The aim is to set the pressure so that LiZnP (half-Heusler) reaches a minimum optical phonon frequency of 255 cm⁻¹, to within 3 cm⁻¹. Calculations with PBEsol in Quantum ESPRESSO are used for this. Runs are only possible at 0, 3, 6 and 12 GPa.

A first calculation at 0 GPa gives 239 cm⁻¹.

Starting at an extreme setting gave a value that was too low. Only one direction is now open. The next run uses 6 GPa and returns 268 cm⁻¹.

Fit a straight line to the last two points. It meets the target at about 3.3 GPa. So the next run is at 3 GPa, the nearest setting, and gives 254 cm⁻¹.

This meets the target of 255 cm⁻¹. We stop here.

The table below lists every run described above, in the order in which they were made.

<table>
<tr><th>pressure (GPa)</th><th>min. optical phonon at Γ (cm⁻¹)</th></tr>
<tr><td>0</td><td>239</td></tr>
<tr><td>6</td><td>268</td></tr>
<tr><td>3</td><td>254</td></tr>
</table>